We want to find the thickness of a film with (001) faces that brings the electron affinity of LaYO3 (C2/m) to 1.358 eV, with a tolerance of 0.010 eV, using vdW-DF-C09 calculations in SIESTA. The crystal structures used here had been relaxed beforehand with another method, LDA. We are restricted to the settings 5.7, 11.4, 17.2 and 22.9 Å, and no other runs can be performed.

Our first run is made at 11.4 Å, and it gives 1.166 eV.

Because the value is too low and one point fixes no direction, we take a second point at 22.9 Å, where we find 1.352 eV.

Since this is close enough to the target of 1.358 eV, no further runs are needed.